**Finding a crystal of the right volume per atom among crystals that contain barium**

We search 11 crystals that contain barium for a volume per atom of 10.49 Å³, within 0.70 Å³, calculating one candidate at a time with PBEsol in VASP.

What we know beforehand is the mean atomic mass of every candidate, listed here:

| candidate | structure | mean atomic mass (u) |
|---|---|---|
| BaZrAl2O6 | R32 | 37.85 |
| BaSrAl8 | P4/nmm | 44.08 |
| BaRh2Sb2 | I4/mmm | 117.33 |
| Ba3SrCa2O6 | P-62m | 56.31 |
| Ba2Ca2BiPS | I4mm | 89.55 |
| BaSrS3 | I4_1md | 64.23 |
| BaMn2Bi2 | I4/mmm | 133.03 |
| BaSrNiAsO6 | F-43m | 45.46 |
| BaHfS2 | R3m | 94.99 |
| BaHfSnPbO6 | P4/mmm | 73.77 |
| Ba3GeSnB6O16 | P1 | 34.23 |

Among crystals that contain barium, a higher mean atomic mass has mostly gone together with a larger volume per atom in earlier results. This trend, which we apply only within crystals that contain barium, guides our choice.

For the first candidate, BaSrNiAsO6, the calculation gives 11.57 Å³.

That is too high, so the next candidate should have a lower mean atomic mass: BaZrAl2O6, with 37.85 u, which gives 10.83 Å³.

We have therefore found the crystal in question and can stop here.